## Searching among crystals of space group Cm for a crystal with a chosen mean nearest-neighbour distance

Among 10 crystals of space group Cm, the aim is to find a crystal with a mean nearest-neighbour distance of 2.5969 Å, within 0.0300 Å. Each candidate is calculated in turn, using rVV10 in the unnamed plane-wave code.

Already known for every candidate, the mean atomic mass is given in the following table.

| candidate | mean atomic mass (u) |
|---|---|
| Ge2Pb2Te3Se3 | 117.9 |
| Ge4NClF4 | 41.6 |
| Si5Ge2C5 | 28.8 |
| Sn4NClF4 | 60.0 |
| Mg3GeO4 | 26.2 |
| Pb4NClF4 | 95.4 |
| Cu3GeO4 | 40.9 |
| AlGa2Ag3Se3S3 | 68.6 |
| Sc4Te2SeS3 | 61.0 |
| CuSnO2 | 53.6 |

Since, among crystals of space group Cm, the mean nearest-neighbour distance has mostly been larger where the mean atomic mass is higher, the workflow takes this into account when choosing the next candidate.

Starting the search, Sn4NClF4 is calculated first and gives 2.1966 Å.

This is too low, so the next candidate should have a higher mean atomic mass. The choice is Pb4NClF4, whose mean atomic mass is 95.4 u, and it gives 2.3335 Å.

With the last result too low, Ge2Pb2Te3Se3 is chosen next for its higher mean atomic mass of 117.9 u. Its calculation gives 2.8304 Å.

With the results in hand, the search comes to an end without a crystal that fits. Both the guiding rule and the values so far indicate a mean atomic mass between 95.4 u and 117.9 u for the wanted crystal, but the untried candidates all fall outside that range. The best approach to 2.5969 Å was Ge2Pb2Te3Se3's, at 2.8304 Å.